**The minimum direct gap of WMo3O12 (Pm) as the biaxial strain in the (001) plane is varied**

Our question concerns WMo3O12 (Pm): what biaxial strain in the (001) plane brings its minimum direct gap to 3.618 eV, give or take 0.020 eV? To find out, we run HSE06@PBE calculations in GPAW 26.7.0. All calculations start from structures that were relaxed with rev-vdW-DF2 in a previous step. For this task, the runs have been set up at -1.5, -1, -0.5 and 0 % and at no other settings.

We begin with a run at -1.5 %, which gives 3.580 eV.

Run one took an extreme setting and fell short. Settings on one side are all that is left. Trying -0.5 % gives 3.765 eV.

The target now lies between the results at -1.5 % and -0.5 %, so we try -1 %, which lies between them. It gives 3.672 eV.

Since -1.5 % and -1 % are neighbouring settings and neither of their results comes within the tolerance of the target, there is nothing left to try, even though the target of 3.618 eV lies between them. We therefore record -1.5 %, with 3.580 eV, as the closest setting, and note that linear interpolation puts the target at about -1.29 %.